Which shear strain between [001] and [110] brings the minimum direct gap of Al2AsP (P-4m2) to 2.254 eV within 0.010 eV? HSE06 runs in PySCF decide it. All structures had been relaxed with PBE before these calculations. Runs are possible only at 0, +1.5, +3 and +4.5 %.

Beginning at +3 %: 2.156 eV. Below target, direction unknown. Second run at +1.5 %: 2.223 eV. Right direction, not far enough. Next 0 %: 2.271 eV. 0 % and +1.5 % are neighbouring settings, and the target of 2.254 eV falls between their results, yet neither result is within tolerance. The search ends without a match. The closest result is 2.271 eV, for 0 %. Linear interpolation puts the target at about +0.5 %.